In this section I try to find which of 10 crystals that contain tin has a band gap of 1.6 eV to within 0.1 eV, calculating the band gap of one candidate after another with B1WC in VASP 6.6.1. These calculations start from crystal structures which had been relaxed with r2SCAN beforehand.

The table below lists the known mean atomic mass of all the candidates.

```
candidate	structure	mean atomic mass (u)
Si9Sn	I-4	37.1
TiSnS4	I-4	49.1
Sn6Te5Se	C2/m	119.1
SnS	Pnma	75.4
BeAu2SnS4	I-4	81.2
BeAg2SnS4	I-4	59.0
HfSnS4	I-4	70.9
CdCu2SnSe4	I-42m	84.3
Li2BeSnS4	I-4	33.7
Na2BeSnS4	I-4	37.7
```

Among crystals that contain tin, previous results suggest that when the mean atomic mass is higher, the band gap is mostly smaller, so this relation was used to select candidates. Starting with Li2BeSnS4, the band gap comes out as 3.6 eV. The value is above the target, so the search moves to a candidate with a higher mean atomic mass. This is BeAu2SnS4, whose mean atomic mass is 81.2 u, and it gives 0.9 eV. The last two results give a straight line that reaches the target at a mean atomic mass of roughly 68.9 u, and HfSnS4, whose mean atomic mass of 70.9 u is nearest among those left, gives 2.5 eV. A straight line through the last two results puts the target at a mean atomic mass of about 76.7 u. Of the remaining candidates, SnS comes closest with 75.4 u, and it gives 1.5 eV. As this falls within the allowed deviation from 1.6 eV, this crystal is the one that was sought, and the search stopped here.